Which share of Sc replaced by Ga gives ScN (rock salt) the volume per atom we want?

At which share of Sc replaced by Ga does the volume per atom of ScN (rock salt) reach 9.4 Å³, to within 0.1 Å³? Calculations with PBEsol in Quantum ESPRESSO 7.5 can answer that. Not every setting is open to calculation. Runs can be carried out at 0, 25, 50, 75 and 100 % only.

A first calculation is made at 75 %. It returns 10.0 Å³.

Too high, then. To learn which way the value moves, a second calculation at 50 % follows, and it yields 10.4 Å³.

Since the last step took the value away from the target, the next calculation goes the opposite way, to 100 %. It returns 9.4 Å³.

That meets the target within the tolerance, so no further runs are needed.